**Tuning the pressure to reach a chosen density for Al3InAs4 (P-43m)**

Using LDA in CP2K 2026.2, we searched for the pressure at which the density of Al3InAs4 (P-43m) equalled 4.474 g/cm³ within 0.020 g/cm³. Calculations were limited to the settings 0, 1.5, 3 and 6 GPa.

The search started with a run at 0 GPa, which gave 4.376 g/cm³. The result so far was too low. Since pressure raises the density, the next run used 1.5 GPa, which gave 4.466 g/cm³. The value was within the tolerance of the target, which ended the search.